This part of the report searches for the biaxial strain in the (10-10) plane that gives Zr (hcp) a volume per atom of 24.124 Å³, within 0.070 Å³, based on calculations with PET-OMat-S in UPET. Only the settings -3, -1.5, 0, +1.5 and +3 % were available for the runs.

I started with a run at 0 %, which gives 23.394 Å³.

Physics gives a clear hint here: stretching a crystal usually gives it more volume. With the value too low, the next setting to try was +1.5 %, and it produced 23.710 Å³.

A linear estimate from the last two runs puts the target near +3.5 %, so I chose the nearest available setting, +3 %, where the result is 24.084 Å³.

As this falls within the allowed deviation from 24.124 Å³, the search stopped here, having taken three runs in total.